# Determination of the biaxial strain in the (0001) plane that yields a target maximum zone-centre phonon frequency without LO shift in Sb2Te2Se (R-3m)

Using VASP at the PBE+D3(BJ) level, we search for the biaxial strain in the (0001) plane at which the maximum zone-centre phonon frequency without LO shift of Sb2Te2Se (R-3m) equals 182 cm⁻¹ within 1 cm⁻¹. Runs could be performed exclusively at -0.75, 0, +0.75 and +1.5 %, and no intermediate settings were considered.

An initial calculation at 0 % yields 180 cm⁻¹.

The first value is below the target, and a single point cannot show the trend. A run at -0.75 % therefore follows, giving 183 cm⁻¹. This falls within the tolerance, and the search is accordingly concluded.